For TiRh2W (P4/mmm), which biaxial strain in the (001) plane gives a volume per atom of 15.03 Å³ within 0.01 Å³? Calculations with CHGNet 0.3.0 in the chgnet package decide. Runs can be made only at -0.8, 0, +0.8 and +1.6 %.

Starting at +0.8 %: 15.06 Å³.

The value is too high. Given that stretching a crystal usually gives it more volume, the appropriate next setting is 0 %. The run with 0 % gives 15.03 Å³.

That meets the target of 15.03 Å³ within the tolerance, so no further run is needed.